Using revPBE in SIESTA 5.4.2, I look for the share of Hf replaced by Zr at which the volume per atom of Hf3N4 (Fd-3m) equals 13.83 Å³, within 0.02 Å³. For this exercise, runs are possible at 0, 33.3, 66.7, 83.3 and 100 % only.

The first calculation is at 33.3 %. It gives 13.64 Å³.

Since the result is too low and one run shows no direction, I add a run at 83.3 %. It gives 13.84 Å³.

That is close enough to 13.83 Å³, and the search ends.

If I interpolate between the runs, I expect exactly 13.83 Å³ at about 80.8 %.